Task: among 10 crystals of space group Pm-3, find one with an elastic constant C12 of 141.40 GPa, within 2.00 GPa. Method: PBEsol. Program: the unnamed code. One candidate per run.

Earlier calculations give the formation energy of each candidate. The table lists them.

```
candidate  formation energy (eV/atom)
Nb6CoRh                         -0.17
PtIrMo6                         -0.10
AgPtMo6                          0.11
V6SiSn                          -0.29
V6CoRh                          -0.27
V6GeSn                          -0.24
RhIrW6                           0.01
V6AlSn                          -0.12
IrW7                             0.01
PtRhMo6                         -0.06
```

For crystals of space group Pm-3, earlier results link formation energy and elastic constant C12. A higher formation energy mostly comes with a higher elastic constant C12. The choice below follows this.

Run 1 is for PtIrMo6. It gives 179.68 GPa.

The result is too high. Next is a crystal with a lower formation energy: V6SiSn, with -0.29 eV/atom. It gives 142.60 GPa.

This is the crystal we were looking for. No further candidate is needed.